At which strain along [010] under uniaxial stress does TiNbV2O8 (P2/m) attain a density of states near the Fermi level of 0.341 states/eV per atom, within a tolerance of 0.005 states/eV per atom? Calculations with r2SCAN in VASP are used to answer this. The set of admissible settings is restricted to -2, -1, 0, +1 and +2 %.

Starting at 0 %, the value obtained is 0.356 states/eV per atom. The result lies above the target. To establish which way the value moves, a further run is made at -1 %. It yields 0.389 states/eV per atom. The previous step increased the distance to the target, so the search continues on the other side at +2 %, with the result 0.318 states/eV per atom. The straight line through the two latest results crosses the target at about +1.0 %. Accordingly, the next run is made at +1 %, the closest available setting. It gives 0.341 states/eV per atom. The deviation from 0.341 states/eV per atom is within the tolerance. The search is therefore complete after four runs.